# Finding a crystal with a wanted density among crystals of four elements

Which of 14 crystals of four elements has a density of 4.889 g/cm³, within 0.100 g/cm³? We compute the density one candidate at a time with rev-vdW-DF2 in VASP.

Candidates and their mean atomic mass, known beforehand:

```
candidate           mean atomic mass (u)
NbWTe2S2 (Cm)                      99.34
Ti2Si3Sn2C3 (R3m)                  45.34
MgCuSn2H6 (Amm2)                   33.13
GaGeSbTe4 (R3m)                   110.64
Ge5Sn3TeSe7 (Pm)                   87.48
In4GeTe6S (P-3m1)                 110.80
ReGeSe2S2 (P3m1)                   80.15
InGe2SbTe5 (P-3m1)                113.32
Cd2Sn2Te3Se (Pmm2)                115.50
LiAuWCl6 (R3)                      66.72
Ti2TeSe2S (Pm)                     68.89
W2Sn2Te5Se3 (P3m1)                123.33
AlIn2B3N6 (P3m1)                   31.09
CdSnTeSe (P4/nmm)                 109.42
```

Earlier results for crystals of four elements show that those with a higher mean atomic mass mostly have a higher density, which guides the choice.

The first candidate is AlIn2B3N6, with a density of 4.739 g/cm³.

Too low. Next is MgCuSn2H6, with the higher mean atomic mass of 33.13 u, giving 4.027 g/cm³.

The result for MgCuSn2H6 moved away from the target, against the rule of thumb, so the mean atomic mass is not all that counts. The search continues. Since the value is too low, we pick LiAuWCl6 with its higher mean atomic mass (66.72 u) and obtain 4.933 g/cm³.

This lies close enough to the target of 4.889 g/cm³, which makes this crystal the answer.